## Setting the in-plane stress of Al3Ga3AsN5 (Cm) by biaxial strain in the (010) plane

For Al3Ga3AsN5 (Cm), the biaxial strain in the (010) plane is varied until the in-plane stress equals 4.40 GPa within 0.50 GPa. Each run is a PET-OMat-S calculation in UPET 0.3.1. Runs are available only at the following settings: -2, -1, +1 and +2 %.

The first run, at +2 %, gives 5.52 GPa.

Value so far: too high. Known behaviour: more stretching needs more tensile stress. Next setting: +1 %, result 2.80 GPa. The results for the adjacent settings +1 % and +2 % enclose 4.40 GPa, yet each lies outside the tolerance. The closest result belongs to +2 % and amounts to 5.52 GPa. Joining the two results by a straight line gives an estimate of about +1.6 % for the target.